Using CP2K and PBE, we look for the pressure at which the calculated density of PbAs2O6 (P-31m) equals 6.379 g/cm³, allowing a deviation of 0.030 g/cm³. You are limited to the settings 0, 2.5, 5, 7.5 and 10 GPa, and no runs can be made at values in between.

The first calculation, at 7.5 GPa, yields 6.692 g/cm³. Since the value is too high and pressure raises the density, there is no need to test settings on the other side. The next run, at 2.5 GPa, produces 6.429 g/cm³.

The direction was right, the distance too small. Going on to 0 GPa, we get 6.286 g/cm³. Although the target of 6.379 g/cm³ lies between the results for 0 GPa and 2.5 GPa, which are neighbours among the available settings, neither result is close enough to count. The best we can report is 2.5 GPa, giving 6.429 g/cm³. Interpolating linearly between the two results suggests that the target would be reached at about 1.6 GPa.

Taken together, the calculations above make up the following list of runs, given in chronological order.

```
pressure (GPa)  density (g/cm³)
7.5                       6.692
2.5                       6.429
0                         6.286
```